At which pressure does BaO (rock salt) reach an elastic constant C12 of 45.22 GPa, within 0.30 GPa? We settle this with PET-OMAD-S calculations done in UPET 0.3.1. Only the settings 0, 1.5, 3 and 6 GPa are available for runs.

At 0 GPa, the starting point, the result is 42.68 GPa. The first run already used the setting at the end of the range, and its value came out too low. Only settings on one side remain, so the next run used 3 GPa, which gave 45.17 GPa. That result falls inside the tolerance, and the search ends after two runs.